We want the density of Mg3Zn2CdO6 (P3m1) to come to 5.84 g/cm³, within 0.01 g/cm³, and ask which pressure achieves this. The answer comes from PBEsol calculations in the unnamed code. Only the settings 0, 2.5, 5 and 7.5 GPa are open to calculation, and no values in between can be tried.

Our first calculation is made at 7.5 GPa. It gives 5.92 g/cm³. So far the value is too high. Physics gives a clear hint here: pressure raises the density. Following that hint, we move to 5 GPa and obtain 5.84 g/cm³. This result lies within the tolerance, which completes the search.